### Searching among yttrium-doped crystals for a chosen change in volume per atom

Among 9 yttrium-doped crystals, is there one whose change in volume per atom comes to 1.959 %, within 0.200 %? The change in volume per atom of each candidate is worked out in turn, using PET-OMAD-S in UPET. Here are the candidates alongside their distance to the site's neighbours, as found in earlier calculations.

```
candidate  crystal structure                     defect  mean distance to neighbours (Å)
ZrCr2            cubic Laves  Y-doped, cell of 24 atoms                           2.9958
BaTi2As2O             P4/mmm  Y-doped, cell of 24 atoms                           3.7197
SrAg2Si2              I4/mmm  Y-doped, cell of 25 atoms                           3.2856
KLaO2                   R-3m  Y-doped, cell of 28 atoms                           2.3001
Pd                       fcc  Y-doped, cell of 27 atoms                           2.7826
CaSc2O4                 Cmcm  Y-doped, cell of 42 atoms                           2.3255
Mg3Zn5O8                P3m1  Y-doped, cell of 48 atoms                           2.1498
Ga2O3                   R-3c  Y-doped, cell of 40 atoms                           2.2084
SrPd2As2              I4/mmm  Y-doped, cell of 25 atoms                           3.2946
```

Previous results for yttrium-doped crystals suggest a useful rule: where the distance to the site's neighbours is larger, the change in volume per atom is mostly smaller. The search makes use of this.

First up is Y-doped ZrCr2: its change in volume per atom comes out at 1.120 %. The last result is too low. Going to a smaller distance to the site's neighbours means Y-doped Pd, with 2.7826 Å, and its result is 1.992 %. This is the crystal being sought, so the search ends here.